### Finding the strain along [001] under uniaxial stress that gives W2MoSi3Ge3 (Cm) the wanted transverse strain

Here we search for the strain along [001] under uniaxial stress at which the transverse strain of W2MoSi3Ge3 (Cm) equals 0.52 % to within 0.05 %, using SevenNet-0 in SevenNet. The workflow supports runs at -1.5, -0.75, +0.75 and +1.5 % and at no other settings.

To begin with, we calculate at +1.5 % and get -0.50 %. With the value too low at this point, the physics helps: a crystal that is stretched in one direction usually shrinks across it. Following that, the next setting is -0.75 %, which gave 0.27 %. The linear estimate from the last two runs is about -1.48 %. The nearest setting we can use is -1.5 %, and it gives 0.55 %. That is inside the tolerance for a target of 0.52 %, so we stop after three runs.